# Share of O replaced by S as a means of setting the lattice parameter c of LuYO3 (R32)

We seek the share of O replaced by S at which the lattice parameter c of LuYO3 (R32) equals 15.1083 Å to within 0.2000 Å. The calculations use MACE-MPA-0 as implemented in MACE. Runs are limited to 0, 50, 83.3 and 100 %, and no intermediate settings are available.

The initial calculation at 83.3 % yields 17.9206 Å. As the result is too high and the direction of change is not yet known, a second calculation follows at 0 %. It yields 15.0836 Å. This agrees with the target of 15.1083 Å within the tolerance, and the search ends after two runs.